**Finding the strain along [0001] under uniaxial stress that gives Si2Ge (P3m1) the wanted volume per atom**

This section asks which strain along [0001] under uniaxial stress gives Si2Ge (P3m1) a volume per atom of 20.700 Å³, within 0.020 Å³. Each run is a PBEsol calculation in VASP 6.6.1. The calculations are limited to a fixed set of settings, namely -1, 0, +1 and +2 %.

The first run, at 0 %, gives 20.833 Å³. So far the value is too high. Since stretching a crystal usually gives it more volume, the next run moves to the side that this points to, with -1 %, and gives 20.697 Å³. This is close enough to the target of 20.700 Å³, within the tolerance, and the search ends after two runs. An interpolation between the runs places the exact value of 20.700 Å³ at roughly -0.98 %.